### Screening crystals of space group Cc by band gap

I searched 12 crystals of space group Cc for a band gap of 3.09 eV, allowing 0.10 eV. The calculations were made with r2SCAN in VASP, one candidate after another. The crystal structures had been relaxed beforehand with PBEsol. Below is the mean atomic mass of every candidate, which did not need to be calculated:

| candidate | mean atomic mass (u) |
|---|---|
| SiGeSnN4 | 39.35 |
| SiO2 | 20.03 |
| BiSbSe3 | 113.53 |
| InSbSe3 | 94.70 |
| NbCuSO2 | 44.10 |
| Mg4Se3S | 45.77 |
| LiAgSe3C | 60.62 |
| GaAl3As4 | 56.29 |
| ScSbSe3 | 80.73 |
| LiAsSe2 | 59.95 |
| Ge2SiN4 | 32.77 |
| Si5GeP8 | 32.92 |

The search was guided by a trend seen in earlier results for crystals of space group Cc, namely that a higher mean atomic mass mostly comes with a smaller band gap.

Starting with LiAgSe3C, I obtained a band gap of 0.97 eV. That is too low, so I took a crystal with a lower mean atomic mass next: Ge2SiN4, with a mean atomic mass of 32.77 u. It gave 3.04 eV. That result identifies the crystal I was looking for, and no further candidates were examined.